Among 9 crystals of two elements, which one has a density of states near the Fermi level close to 1.04 states/eV per atom? We accept anything within 0.03 states/eV per atom. Each run is an optB88-vdW calculation in CP2K. Before these calculations, the crystal structures had been relaxed. The method for that was PBE.

We do know the mean atomic mass of every candidate. The table lists it:

```
candidate            mean atomic mass (u)
VSi2 (I4/mmm)                       35.70
SrIr2 (cubic Laves)                157.35
IrRu2 (Immm)                       131.45
Zn5Pt3 (Pmm2)                      114.02
Ti5Te4 (I4/m)                       83.30
Ta3Ga2 (P4/mbm)                    136.46
YB6 (Pm-3m)                         21.97
ZrN (rock salt)                     52.62
IrSn (NiAs type)                   155.47
```

Earlier results give us a hint for crystals of two elements. Those with a higher mean atomic mass mostly have a higher density of states near the Fermi level as well. We let this guide the choice.

The first candidate is Ta3Ga2. Its density of states near the Fermi level comes out at 0.34 states/eV per atom. Too low. We move to SrIr2, whose mean atomic mass is higher at 157.35 u. That gives 1.04 states/eV per atom. That is close enough to the target. This crystal is the one, and it took two runs to find.